I search for the strain along [110] under uniaxial stress that brings the uniaxial stress of B2AsN (P-4m2) to 5.06 GPa ± 1.00 GPa, calculating with r2SCAN in VASP. Available settings: -3, -1.5, +1.5 and +3 %. Calculations at other settings are not possible.

At -1.5 %, the result is -5.44 GPa. Result so far: too low. It is known that more stretching needs more tensile stress, which points to +1.5 %. That run gives 5.45 GPa. This result lies within the tolerance of the target, and I stop after two runs.